We have 8 crystals with the half-Heusler structure and want the one whose band gap is 0.895 eV, give or take 0.050 eV. Each candidate is calculated separately with optB88-vdW in VASP 6.6.1.

Previous calculations have already provided the formation energy of all candidates, as shown here:

| candidate | formation energy (eV/atom) |
|---|---|
| HfAlPd | -0.536 |
| LiSnBi | -0.106 |
| ZrPtSi | -1.009 |
| HfAlCu | -0.291 |
| HfAlAu | -0.557 |
| LiMgBi | -0.482 |
| TiPtSi | -0.921 |
| HfPtSi | -0.983 |

Among crystals with the half-Heusler structure, a higher formation energy has mostly gone together with a smaller band gap in earlier results, and we can use that to pick candidates.

1. For LiMgBi, the first one tried, the band gap is 0.509 eV.
2. The result is below the target, so I moved to a crystal with a lower formation energy, namely HfAlAu (-0.557 eV/atom). That gives 0.676 eV.
3. That is too low, so the next candidate should have a lower formation energy: TiPtSi, with -0.921 eV/atom. It gives 0.899 eV.

So this crystal is the one, found after three runs.